At which biaxial strain in the (0001) plane does the electronic permittivity of Ca2AuBrO2 (R-3m) come to 4.48, within 0.01? This is answered with calculations using PBEsol in VASP. The choice is limited to -4.5, -3, -1.5 and 0 %, because runs were possible only at these settings.

The search begins at 0 %, and the result there is 4.41. With the first run at the limit of the range and its value too low, only the settings on the far side were left to try. -3 % came next and gave 4.57. A straight line through the last two runs reaches the target at about -1.3 %. The nearest available setting is -1.5 %, which gives 4.48. This is within the tolerance, so the search ended after three runs.